### Matching a target effective hole mass within a set of crystals that contain germanium

Here the search is over 9 crystals that contain germanium for an effective hole mass of 1.842 mₑ, allowing 0.070 mₑ. The calculations are done one at a time with GLLB-SC in GPAW. All structures used here come from an earlier relaxation with r2SCAN. From earlier calculations, the band gap of each candidate is already known:

```
candidate,structure,band gap (eV)
Si4GeSn,Imm2,0.5
TlGeI3,R3m,1.6
Ge2Sn6Te2Se5S,Pm,1.3
Si5Ge,P-3m1,0.7
Zn2GePbP4,I-4,0.9
Si14GeSn,Cm,0.6
MgGeAs2,I-42d,1.6
ZrSi2GeO8,C2/m,5.9
Mg2SiGeN4,Pc,5.8
```

Earlier results for crystals that contain germanium suggest that a larger band gap usually goes with a larger effective hole mass, and we use that to guide the choice.

The first candidate is MgGeAs2, with an effective hole mass of 0.204 mₑ. The value is below the target. A crystal with a larger band gap is needed, so I took ZrSi2GeO8 (band gap of 5.9 eV), and it gives 1.848 mₑ. With this result the crystal counts as a match for 1.842 mₑ, and no further candidates need to be checked.